For CdS (wurtzite), the shear strain between [0001] and [1-100] giving a minimum direct gap of 0.99 eV, with a tolerance of 0.01 eV, was searched for. The calculations were carried out at the PBEsol level using FLEUR MaX-R8.1. Only the settings 0, +2.25, +4.5 and +6.75 % can be used for the runs.

At 0 %, a value of 1.09 eV was obtained in the first run.

A value above the target was obtained in the first run, which used a setting at one end of the range. The search is therefore continued on the one remaining side, with +2.25 %. The result is 1.07 eV.

The previous change proved too small. Proceeding in the same direction, a run at +4.5 % was carried out and yielded 1.03 eV.

Drawing a straight line through the last two points yields about +6.8 % for the target. The next run was therefore performed at +6.75 %, giving 0.99 eV.

This lies within the tolerance, and the search is ended.